# Which of the crystals that contain indium has the wanted band gap

Using PBE in CP2K 2026.2, candidates from 13 crystals that contain indium are calculated one after the other until one has a band gap within 0.090 eV of 4.187 eV. Relaxation of the structures was done separately, with PBEsol, ahead of these runs. Already available for every candidate is the mean atomic mass, listed here.

| candidate | mean atomic mass (u) |
|---|---|
| BaHfIn2O6 (P4/mmm) | 64.1 |
| AlInO3 (R-3c) | 38.0 |
| MgGaInO4 (R3m) | 39.0 |
| In7As3P4 (Cm) | 82.3 |
| Al5InAg6O12 (P-31m) | 45.4 |
| Al4GaInN6 (P3m1) | 31.4 |
| YInN2 (Cm) | 57.9 |
| AlInP2 (R3m) | 50.9 |
| ScInB2O6 (R-3) | 27.7 |
| In2Au3Pd2Si3 (P2/m) | 111.8 |
| InAuSn2 (P4/mmm) | 137.3 |
| InTlBrCl (P4mm) | 108.6 |
| Ga2InAsN2 (Imm2) | 59.5 |

Guiding the choice: in earlier results for crystals that contain indium, those with a higher mean atomic mass mostly had a smaller band gap. For YInN2, the first candidate, the calculated band gap is 1.215 eV. Below target, so the next pick is Al4GaInN6, whose mean atomic mass, 31.4 u, is lower. Result: 1.532 eV. Too low. Next is ScInB2O6, which has a lower mean atomic mass (27.7 u), giving 4.157 eV. Close enough to 4.187 eV. This crystal is the one, found after three runs.